# BaTi3O6 (P4/mmm): finding the pressure that gives a chosen lattice parameter c

This section determines the pressure at which BaTi3O6 (P4/mmm) attains a lattice parameter c of 7.6273 Å, with a tolerance of 0.0080 Å. All runs use PET-OMat-S in UPET. The settings open to calculation are 0, 3, 6 and 12 GPa.

Starting at 6 GPa, we obtain 7.7037 Å.

At this stage the value is too high. Because pressure usually shortens the lattice parameters, the search moves to 12 GPa. The result is 7.6278 Å. The result falls within the tolerance around the target. The search is complete after two runs.